A target band gap among crystals of space group Cm

Task: pick out, from 11 crystals of space group Cm, one with a band gap of 0.6 eV (within 0.1 eV). The band gap comes from PBE runs in Quantum ESPRESSO, one crystal per run. For each candidate we already have the mean atomic mass:

| candidate | mean atomic mass (u) |
|---|---|
| Zn3HgS4 | 66 |
| GeSn2C | 81 |
| Rb6AlGaO6 | 50 |
| Al4GaInN6 | 31 |
| Al3Ga2As3P2 | 51 |
| Ga3SbAsP3 | 62 |
| LaScTa2Se8 | 98 |
| Zr2HfGeO8 | 47 |
| ZnCdHgS3 | 79 |
| Li4Cu3Au3Ge2 | 80 |
| AlIn4As4P | 82 |

Earlier work on crystals of space group Cm helps here. In those crystals, the band gap mostly falls as the mean atomic mass rises. So we pick candidates accordingly. Al3Ga2As3P2 comes first. Its band gap is 1.4 eV. The result is above the target. We move to Zn3HgS4, with a higher mean atomic mass of 66 u. Its result is 1.1 eV. The last two results, joined by a straight line, point to a mean atomic mass of roughly 91 u. Next: LaScTa2Se8 (98 u), result 0.6 eV. The search ends here. This crystal is the one.